The task is to find a strain along [001] under uniaxial stress for Ge5SnN8 (F-43m). At that strain along [001] under uniaxial stress, the transverse strain should be -0.257 %, within 0.050 %. Calculations with PBE in GPAW answer this. The settings at which a calculation may be performed are restricted to -1.6, -0.8, +0.8 and +1.6 %.

The search begins at -0.8 %. There the value is 0.267 %. So far the result was too high. It is known that a crystal that is stretched in one direction usually shrinks across it. That pointed to +0.8 % as the next setting. The run gave -0.259 %.

The target is met within the tolerance. That ends the search after two runs. Between the runs, the value -0.257 % is reached at roughly +0.794 %. This comes from interpolation.